## Matching a required maximum zone-centre phonon frequency without LO shift within a set of crystals of three elements

Calculations with MACE-MPA-0 in MACE 0.3.16 were run one candidate at a time to find which of 14 crystals of three elements gives a maximum zone-centre phonon frequency without LO shift of 384.4 cm⁻¹ within 20.0 cm⁻¹.

Values of volume per atom for all candidates, taken from previous calculations, were as follows.

<table>
<tr><th>candidate</th><th>volume per atom (Å³)</th></tr>
<tr><td>LuBi2N3 (Immm)</td><td>15.954</td></tr>
<tr><td>LiTaSe3 (R3c)</td><td>22.405</td></tr>
<tr><td>Al3Cu2Pt (P4/mmm)</td><td>13.719</td></tr>
<tr><td>Ni3IrSi4 (Pm)</td><td>12.768</td></tr>
<tr><td>WPN3 (Amm2)</td><td>13.575</td></tr>
<tr><td>KHgTe (C2/m)</td><td>36.888</td></tr>
<tr><td>Fe3Co2Pt7 (P-4m2)</td><td>14.259</td></tr>
<tr><td>La3Au3As4 (I-43d)</td><td>24.285</td></tr>
<tr><td>Y4InN5 (R-3m)</td><td>14.473</td></tr>
<tr><td>CrInO3 (Pna2_1)</td><td>11.117</td></tr>
<tr><td>ScNbO4 (Pmc2_1)</td><td>11.452</td></tr>
<tr><td>Mg2PBr (R-3m)</td><td>22.006</td></tr>
<tr><td>VMnSi4 (C2/m)</td><td>12.043</td></tr>
<tr><td>TiTa2Ru3 (P-3m1)</td><td>15.388</td></tr>
</table>

Previous results for crystals of three elements had shown that a larger volume per atom was mostly accompanied by a lower maximum zone-centre phonon frequency without LO shift, and the next pick was based on this. The initial candidate, Al3Cu2Pt, yielded a maximum zone-centre phonon frequency without LO shift of 330.3 cm⁻¹. Since the value fell short of the target, VMnSi4 was chosen for its smaller volume per atom of 12.043 Å³. The result was 375.3 cm⁻¹. This crystal matched the requirement, and the search ended after two runs.